Finding the biaxial strain in the (001) plane that gives a target maximum atomic spin moment for Mn2Zn2SbAs (P4mm)

Target: maximum atomic spin moment of Mn2Zn2SbAs (P4mm) equal to 2.84 μB within 0.02 μB, varying biaxial strain in the (001) plane. Method PBEsol, code GPAW. Only 0, +0.8, +1.6 and +2.4 % can be run, and nothing in between.

I began at +1.6 % and got 2.89 μB. Too high. With a single point the direction is unknown, so a second run at +2.4 %: 2.96 μB. The last two runs, joined by a straight line, reach the target at roughly +1.03 %. At +0.8 %, the nearest possible setting, the result is 2.81 μB. Neither +0.8 % nor +1.6 % gets within the tolerance, although the two are neighbours and their results enclose 2.84 μB. Closest: +0.8 % (2.81 μB). If the value varied linearly between them, the target would be reached at about +1.10 %.

Below is the complete record of runs, in chronological order.

```
strain (%),max. spin moment of an atom (μB)
1.6,2.89
2.4,2.96
0.8,2.81
```